At which share of O replaced by S does Zn3CdO4 (Amm2) reach a bulk modulus of 109 GPa, within 2 GPa? Runs with SevenNet-l3i5 in SevenNet answer this. The grid of settings is fixed at 0, 25, 50 and 75 %, so every run has to use one of these.

At 75 % the result is 62 GPa. Too low on the first run, which already used an extreme setting. The search can only continue on the opposite side. 50 % gives 72 GPa.

Moving further in the same direction, to 25 %: 80 GPa. Still short of the target. Further on, at 0 %: 108 GPa. Done: 108 GPa at 0 %. Four runs in all.

Runs so far, in the order they were carried out:

```
share replaced (%),bulk modulus (GPa)
75,62
50,72
25,80
0,108
```